# Biaxial strain in the (001) plane required for a target band gap in Sc3In2N5 (I4/mmm)

Calculations with PBEsol in Quantum ESPRESSO 7.5 are used to find the biaxial strain in the (001) plane at which Sc3In2N5 (I4/mmm) has a band gap of 0.472 eV, within 0.010 eV. Only the settings 0, +1, +2 and +3 % are available for runs.

The initial calculation is performed at +2 % and yields 0.442 eV. The value falls short of the target. Since the direction is not known from a single run, a second run is made at +1 %, giving 0.390 eV. From a straight line through the two most recent results, the target is expected near +2.6 %. At +3 %, the closest available setting, 0.490 eV is obtained. 0.472 eV is bracketed by the results for +2 % and +3 %, two neighbouring settings, but neither result is within the tolerance, so no setting is found. The nearest result, 0.490 eV, was obtained for +3 %. Interpolation along a straight line between the two gives about +2.6 %.